**Which of the films with (11-20) faces has the surface energy we want**

Here is how I searched the 9 films with (11-20) faces for one with a surface energy of 0.81 J/m², to within 0.03 J/m². Each surface energy was calculated separately with PET-OMAD-S in UPET. The following table gives the mean nearest-neighbour distance of all the candidates, as found in earlier calculations.

```json
[
  {"candidate": "GaAlP2(11-20)", "crystal structure": "R3m", "film": "3.9 Å", "mean nearest-neighbour distance (Å)": 2.287},
  {"candidate": "AlIn4AsP4(11-20)", "crystal structure": "R3m", "film": "4.1 Å", "mean nearest-neighbour distance (Å)": 2.450},
  {"candidate": "InN(11-20)", "crystal structure": "wurtzite", "film": "5.3 Å", "mean nearest-neighbour distance (Å)": 2.089},
  {"candidate": "BaAgAs(11-20)", "crystal structure": "P6_3/mmc", "film": "9.1 Å", "mean nearest-neighbour distance (Å)": 2.785},
  {"candidate": "TaPbSe2(11-20)", "crystal structure": "P-6m2", "film": "5.1 Å", "mean nearest-neighbour distance (Å)": 2.630},
  {"candidate": "SnPb4Te4Se(11-20)", "crystal structure": "R3m", "film": "6.8 Å", "mean nearest-neighbour distance (Å)": 2.909},
  {"candidate": "Sn2TeS(11-20)", "crystal structure": "R-3m", "film": "8.5 Å", "mean nearest-neighbour distance (Å)": 2.727},
  {"candidate": "Ga2AsP(11-20)", "crystal structure": "R3m", "film": "7.8 Å", "mean nearest-neighbour distance (Å)": 2.361},
  {"candidate": "Hg2AsI(11-20)", "crystal structure": "R3m", "film": "6.8 Å", "mean nearest-neighbour distance (Å)": 2.591}
]
```

Since earlier results for films with (11-20) faces show that a larger mean nearest-neighbour distance mostly comes with a lower surface energy, I let this guide the choice.

For BaAgAs(11-20), the first one I calculated, the result was 0.72 J/m². This was too low, which called for a smaller mean nearest-neighbour distance. I chose Sn2TeS(11-20) at 2.727 Å, and the result was 0.27 J/m². Sn2TeS(11-20) did not behave as the rule of thumb suggested and moved the result away from the target. Evidently the mean nearest-neighbour distance is not the whole story, and I kept going. To bring the value up, the next candidate needed a smaller mean nearest-neighbour distance, so I took Ga2AsP(11-20) (2.361 Å), which gave 0.73 J/m². On a straight line through the previous two points the target falls at a mean nearest-neighbour distance of about 2.297 Å. Taking the nearest candidate left, GaAlP2(11-20) (2.287 Å), gave 0.79 J/m². That matches 0.81 J/m², so this crystal is the one the search was after.